At which pressure does the minimum direct gap of K2TaNbO6 (P4/mmm) reach 1.91 eV, within 0.01 eV? We answer this with rev-vdW-DF2 calculations in CP2K. Keep in mind that runs are possible only at 0, 2, 4 and 8 GPa.

Our first calculation is at 0 GPa. It gives 1.88 eV. The first run used a setting at one end of the range, and its value came out too low. That leaves only settings on one side, so the next run uses 2 GPa, which gives 1.91 eV. Since this lies within the tolerance, we stop here.